For Mo4TeSe4S3 (Cm), the question is which strain along [010] under uniaxial stress gives a transverse strain of 0.13 % within 0.03 %. Each run is a PBE+D3(BJ) calculation in VASP. The answer is limited to the computed settings, which are -1.6, -0.8, +0.8 and +1.6 %.

Starting at +0.8 %, the run gives -0.15 %. So far the value is too low. It is known that a crystal that is stretched in one direction usually shrinks across it. Accordingly -0.8 % is tried next and yields 0.14 %. With this run the target of 0.13 % is reached within the tolerance, after two runs in all. Interpolating between runs gives about -0.745 % for exactly 0.13 %.